At what biaxial strain in the (001) plane does Sn (diamond) reach a volume per atom of 34.1 Å³, to within 0.1 Å³? Calculations with r2SCAN in GPAW 26.7.0 can settle this. You can't pick an arbitrary value here. Runs are possible only at -3, -2, -1 and 0 %.

The run at 0 % is the starting point, and it yields 35.2 Å³. At this point the result is too high. The physics helps here: stretching a crystal usually gives it more volume. So -2 % is the sensible next step, and it returns 34.4 Å³.

A straight line through the last two runs reaches the target at about -2.7 %. The nearest available setting is -3 %, which gives 34.0 Å³. The result is within the tolerance around the target, which ends the search after three runs.